For Ti (hcp), the strain along [11-20] under uniaxial stress is varied until the uniaxial stress comes within 0.1 GPa of 1.2 GPa. All runs use MEAM in LAMMPS. The choice of setting is limited to -1, -0.5, +0.5 and +1 %.

At -1 %, the first result is -1.3 GPa. A value that is too low calls for a change of setting. It is known that more stretching needs more tensile stress. This points to -0.5 %. With -0.5 %, the value is -0.6 GPa. The last two points, joined by a straight line, meet the target at about +0.79 %. The closest setting on offer is +1 %. There the value is 1.2 GPa. That is within the allowed distance from 1.2 GPa. The search is complete.